# Finding a crystal with a chosen shear modulus among crystals of three elements

Using PET-OMat-S in UPET 0.3.1, we calculate the shear modulus of 10 crystals of three elements, one at a time, until we find one at 13.9 GPa within 2.0 GPa. From earlier calculations, we already know the mean nearest-neighbour distance of each candidate. The table below lists these values.

```
candidate     structure  mean nearest-neighbour distance (Å)
CsRbBr8              Pc                                 2.76
NiPdGe             P3m1                                 2.45
RbTl6Au4          P-6m2                                 3.05
Sc5GaN6           P-6m2                                 2.13
HfVSi      half-Heusler                                 2.65
VZnNi              Imm2                                 2.55
AlBiO3              R3c                                 1.99
MgCd2Te3          I-4m2                                 2.84
NbV3Si4            Pmmm                                 2.53
CdCo3O4            P3m1                                 2.01
```

We can use what earlier results tell us about crystals of three elements. In these, the ones with a larger mean nearest-neighbour distance mostly have a lower shear modulus, and this steers the search.

Our first calculation is for NiPdGe, with a result of 19.3 GPa.

The value lies above the target, so we turn to VZnNi, whose mean nearest-neighbour distance of 2.55 Å is larger. It comes out at 50.8 GPa.

VZnNi did not behave as the rule of thumb suggested: its result moved away from the target. So the mean nearest-neighbour distance is not the whole story, and we keep searching. We are too high, which points to a crystal with a larger mean nearest-neighbour distance. With 3.05 Å, RbTl6Au4 fits, and it gives 6.3 GPa.

A linear estimate from the last two results suggests a mean nearest-neighbour distance of roughly 2.96 Å. MgCd2Te3, with 2.84 Å, is the nearest candidate left, and its result is 12.6 GPa.

This crystal matches the target of 13.9 GPa, so the search ends after four runs.